### Tuning the uniaxial stress of La3Al2FeO9 (Cmmm) by varying the strain along [010] under uniaxial stress

I wanted to know at which strain along [010] under uniaxial stress the uniaxial stress of La3Al2FeO9 (Cmmm) would come to 4.076 GPa, within 0.500 GPa. This was worked out with r2SCAN calculations in VASP. We were able to run the calculations at -1.6, -0.8, +0.8 and +1.6 % and at no other settings.

A first run was made at −1.6 %. It gave −5.411 GPa. At this point the value was too low. From physics, more stretching needs more tensile stress. Following this, +0.8 % was run next and gave 2.543 GPa. A straight line through the last two runs reached the target at about +1.26 %. The nearest available setting was +1.6 %, which gave 4.975 GPa. The results for +0.8 % and +1.6 %, two neighbouring settings, bracketed 4.076 GPa, but neither was close enough. The search therefore ended without a match. +1.6 % was the closest, giving 4.975 GPa, and a straight line between the two points crossed the target near +1.30 %.